At which biaxial strain in the (0001) plane does the effective electron mass of NaLiTaNbO6 (R3) come to 1.06 mₑ, within 0.01 mₑ? Calculations with PBEsol in VASP 6.6.1 answer this. For this exercise, the available settings are limited to -0.75, 0, +0.75 and +1.5 %.

The first run, at 0 %, gives 1.03 mₑ. At this point the result is too low, but one run cannot show the direction. A second run at +1.5 % yields 0.96 mₑ.

From a linear estimate based on the last two runs, the target lies near −0.64 %. The closest setting we can use is −0.75 %, giving 1.06 mₑ. The target of 1.06 mₑ is now met within the tolerance, and the search is complete.